### A worked example: share of In replaced by Al and the band gap of Ga2In3Sb5 (C2)

Our question: at what share of In replaced by Al does the band gap of Ga2In3Sb5 (C2) reach 0.9 eV, within 0.1 eV? We answer it with PBEsol calculations in GPAW. Our choice is limited to 0, 33.3, 66.7 and 100 %. Any other setting is outside what we can compute.

Run one, at 33.3 %, gives 0.2 eV. We are too low, and one point says nothing about the slope. Next we run at 0 %, and get 0.0 eV. That moved us away from the target. We turn around and try 100 %. The result is 0.9 eV. This is within the tolerance, and the search ends. In total we made three runs.

All runs are collected in the following table. They appear in the order in which they were done.

```
share replaced (%)  band gap (eV)
33.3                          0.2
0                             0.0
100                           0.9
```